## Adjusting the share of Ge replaced by Si to set the lattice parameter a of Pd2Ge (P-62m)

We seek the share of Ge replaced by Si at which Pd2Ge (P-62m) has a lattice parameter a of 6.5993 Å, to within 0.0100 Å, and determine it with PBEsol calculations in Quantum ESPRESSO 7.5. We are restricted to the settings 0, 33.3, 66.7 and 100 %, since these are the only ones for which calculations can be run.

The first run, at 100 %, gives 6.4688 Å. Because the opening run used a setting at the end of the range and fell short, every remaining candidate lies on a single side of it. We take 66.7 % next and obtain 6.5384 Å. Drawing a straight line through the last two results, we expect the target at about 38 %. The closest setting we can use is 33.3 %. It gives 6.6015 Å. The result meets the target of 6.5993 Å within the tolerance, which ends the search after three runs.